We look for the share of Sr replaced by Ba that gives SrSnO3 (Imma) a density of 6.52 g/cm³, to within 0.04 g/cm³, using PBEsol in VASP. We can run the calculations only at 0, 25, 75 and 100 %.

The run at 0 % gives 6.35 g/cm³. Since the first run already uses an extreme setting and its value is too low, the search can only move one way. 25 % is next and gives 6.55 g/cm³. That is within the tolerance. The search takes two runs in total.